### Finding the strain along [100] under uniaxial stress that gives Nb2O5 (Cmmm) a chosen uniaxial stress

The aim here is to find the strain along [100] under uniaxial stress at which Nb2O5 (Cmmm) has a uniaxial stress of -2.92 GPa, within 0.50 GPa. The uniaxial stress was calculated with PBE in the unnamed plane-wave code. Only the settings -2.4, -1.2, +1.2 and +2.4 % are accessible in these calculations.

Starting at +2.4 %, we obtain 5.12 GPa. Our value is too high. We know that more stretching needs more tensile stress, so the next setting to try is -1.2 %, and it yields -2.59 GPa. This value is close enough to the target of -2.92 GPa, and no further runs are needed.